# Searching crystals with the rock-salt structure for a chosen lattice parameter a

Which of 10 crystals with the rock-salt structure has a lattice parameter a of 5.76 Å, within 0.07 Å? To find out, we calculate the lattice parameter a with PBE in VASP 6.6.1, one candidate at a time. The table below gives the mean atomic mass, which is known for all candidates:

```json
[
  {"candidate": "CaHf", "mean atomic mass (u)": 109},
  {"candidate": "HfH", "mean atomic mass (u)": 90},
  {"candidate": "LiLu", "mean atomic mass (u)": 91},
  {"candidate": "InHg", "mean atomic mass (u)": 158},
  {"candidate": "SbH", "mean atomic mass (u)": 61},
  {"candidate": "PC", "mean atomic mass (u)": 21},
  {"candidate": "CdBr", "mean atomic mass (u)": 96},
  {"candidate": "MoF", "mean atomic mass (u)": 57},
  {"candidate": "ZnAl", "mean atomic mass (u)": 46},
  {"candidate": "HfBr", "mean atomic mass (u)": 129}
]
```

For crystals with the rock-salt structure, earlier results show that mean atomic mass and lattice parameter a tend to rise together: a higher mean atomic mass mostly means a larger lattice parameter a. We use this to pick the next candidate.

We start with PC, which comes out at 4.16 Å.

The value lies below the target. A crystal with a higher mean atomic mass should help, so CaHf (109 u) is next, giving 6.32 Å.

On a straight line through the last two results, the target falls at a mean atomic mass of about 86 u. So we try HfH, the closest one left at 90 u, and get 4.54 Å.

The linear estimate from the last two results is a mean atomic mass of about 103 u. That makes CdBr, with 96 u, the nearest remaining match, and it gives 6.24 Å.

That is too high, so the next pick has a lower mean atomic mass: LiLu, at 91 u. It gives 5.88 Å.

After five runs, the search comes up empty. Going by the results so far and the rule that guided the search, the crystal we want should have a mean atomic mass between 90 u and 91 u, yet none of the remaining candidates falls in that window. The closest result was that of LiLu, at 5.88 Å.